Target: a mean nearest-neighbour distance of 1.73 Å for Si3GeO8 (P3), with a tolerance of 0.01 Å. The setting to vary is the share of Si replaced by Sn, and the calculations use PBE in VASP 6.6.1. The settings available for the runs are 0, 33.3, 66.7 and 100 %, and no others.

First setting: 100 %. Result: 1.87 Å. The value from the first run, made at the extreme setting, is too high. With only one direction left, we take 66.7 % next. The result is 1.73 Å. This meets the target of 1.73 Å within the tolerance. The search is complete.